Among 16 crystals of three elements, the aim is to find one with a longitudinal speed of sound of 3.046 km/s, within 0.200 km/s, calculating one candidate at a time with PET-OMAD-S in UPET.

From earlier calculations, the mean nearest-neighbour distance is available for every candidate. These values appear in the table that follows.

| candidate | structure | mean nearest-neighbour distance (Å) |
|---|---|---|
| SrCd2P2 | P-3m1 | 2.709 |
| NbMoSi4 | C2/m | 2.625 |
| HfWC | P3m1 | 2.174 |
| Li6ZnS4 | P6_3mc | 2.356 |
| CsRbF2 | P4/mmm | 2.894 |
| WSiAs | P4/nmm | 2.558 |
| In2Pt8P | P4/mmm | 2.629 |
| NbReSi4 | C2/m | 2.616 |
| La3PbTe4 | Pm-3m | 3.203 |
| HfIrSb | half-Heusler | 2.716 |
| TaNb2C3 | P-3m1 | 2.217 |
| Sr2HgH6 | I4/mmm | 2.144 |
| Rb4BrCl3 | Pm-3m | 3.314 |
| TiRu6Mo | P4/mmm | 2.681 |
| Be5CdSe6 | P3m1 | 2.250 |
| Na2BrCl | P4/mmm | 2.890 |

As earlier results for crystals of three elements show, those with a larger mean nearest-neighbour distance tend to have a lower longitudinal speed of sound, which serves as a guide in choosing candidates.

For In2Pt8P, the first candidate, the longitudinal speed of sound comes out as 4.079 km/s.

Next comes Na2BrCl, chosen for its larger mean nearest-neighbour distance of 2.890 Å because the last result was too high, and it yields 3.845 km/s.

To bring the value down, the next candidate is CsRbF2, whose mean nearest-neighbour distance is larger at 2.894 Å. The result is 3.145 km/s.

This crystal is therefore the one that was sought.